# Search for the strain along [0001] under uniaxial stress that sets the uniaxial stress of Cu2AgPt (R-3m)

Using PBE in VASP, runs at several settings of the strain along [0001] under uniaxial stress are made until the uniaxial stress of Cu2AgPt (R-3m) lies within 0.300 GPa of -3.192 GPa. The available settings are limited to -1.6, -0.8, +0.8 and +1.6 %.

We start at -0.8 %, which gives -1.516 GPa. It is known that more stretching needs more tensile stress. With the value so far too high, the search moves to -1.6 %, which yields -3.093 GPa. The result lies within the tolerance, so the search stops here.